I want to find the biaxial strain in the (001) plane at which MgZnS2 (P-4m2) has a band gap of 4.18 eV, within 0.01 eV. For this I use evGW0@PBEsol in VASP. The geometries used here come from an earlier relaxation with PBEsol, which is a different method. The runs I have available cover -0.75, 0, +0.75 and +1.5 % and nothing in between.

I begin at 0 %, which gives 4.22 eV. So far the result is too high, but one point alone does not show the direction. At +1.5 % I obtain 4.12 eV. If the value changed linearly, the target would be reached at about +0.60 %. The closest available setting is +0.75 %. It gives 4.18 eV. The result lies within the tolerance of the target, so I am done after three runs.

The next table gathers the runs described so far, listed in the order I ran them.

| strain (%) | band gap (eV) |
|---|---|
| 0 | 4.22 |
| 1.5 | 4.12 |
| 0.75 | 4.18 |